## Search over share of Ga replaced by Al for a target density in Ga3Tl3TeSe5 (Cm)

Goal: a density of 6.52 g/cm³ (within 0.03 g/cm³) for Ga3Tl3TeSe5 (Cm), reached by changing the share of Ga replaced by Al. Calculations were done with r2SCAN+D3(BJ) in VASP 6.6.1. Calculations could be set up at 0, 33.3, 66.7 and 100 % and at no other settings.

At 66.7 %, the first calculation gave 6.08 g/cm³.

The value fell short of the target. To find the direction, we added a run at 100 % and obtained 5.85 g/cm³.

Drawing a straight line through the last two results put the target near 3 %. The closest setting we could use was 0 %. It gave 6.50 g/cm³.

It lay within the tolerance, and the search stopped there.